Search for the biaxial strain in the (100) plane that gives Ga3AsN2 (I-4m2) a target mean nearest-neighbour distance

The question is at which biaxial strain in the (100) plane the mean nearest-neighbour distance of Ga3AsN2 (I-4m2) reaches 2.0467 Å, within 0.0020 Å. Calculations with PBE in Quantum ESPRESSO answer it. Only the settings -4.5, -3, -1.5 and 0 % are available for runs.

The first run is made at 0 %. It gives 2.0937 Å. The current value is too high. It is known that stretching a crystal usually moves its atoms apart. The next setting is chosen on that basis. The run uses -3 %. It gives 2.0612 Å. By a straight line through the last two points, the target lies near -4.3 %. -4.5 % is the nearest setting available. It yields 2.0457 Å. This value is within the tolerance around the target of 2.0467 Å. The search is complete after three runs.

All runs from this protocol are collected in the following table. They appear in the order of execution.

```
strain (%)  mean nearest-neighbour distance (Å)
0                                        2.0937
-3                                       2.0612
-4.5                                     2.0457
```